Which of 11 sheets that contain selenium has a minimum direct gap of 0.81 eV, to within 0.07 eV? The minimum direct gap is calculated for one candidate at a time, with PBEsol+D3(BJ) in GPAW 26.7.0.

Earlier calculations give the mean nearest-neighbour distance of each candidate, as listed in the table below.

| candidate | form | mean nearest-neighbour distance (Å) |
|---|---|---|
| Ga2SeS | single layer | 2.396 |
| Al2SeS | single layer | 2.372 |
| SnPbSe2 | single layer | 2.736 |
| Al2TeSe | single layer | 2.535 |
| HgSnSe2 | single layer | 2.657 |
| In2SeS | turned 180°, S over In | 2.561 |
| In2TeSe | single layer | 2.709 |
| BiSbTeSe2 | parallel, Se over Bi | 2.863 |
| GaSe | parallel, Se over Se | 2.441 |
| SbAsTe2Se | single layer | 2.811 |
| BiSbTe2Se | single layer | 2.936 |

In earlier results for sheets that contain selenium, crystals with a larger mean nearest-neighbour distance have usually had a smaller minimum direct gap. The search makes use of this trend.

1. Our first candidate, BiSbTeSe2, gives 0.61 eV.
2. The result is below the target, so we move to a crystal with a smaller mean nearest-neighbour distance. We choose SnPbSe2 (2.736 Å), which gives 1.52 eV.
3. A straight line through the last two results puts the target at a mean nearest-neighbour distance of about 2.835 Å. Of the remaining candidates, SbAsTe2Se comes nearest (2.811 Å), and it gives 0.67 eV.

Over three runs, no crystal matched. Taking the results and the search rule together, the mean nearest-neighbour distance of the crystal sought ought to lie between 2.736 Å and 2.811 Å. No candidate left untried has a value in that range, so the search ends here. The best result was 0.67 eV, for SbAsTe2Se.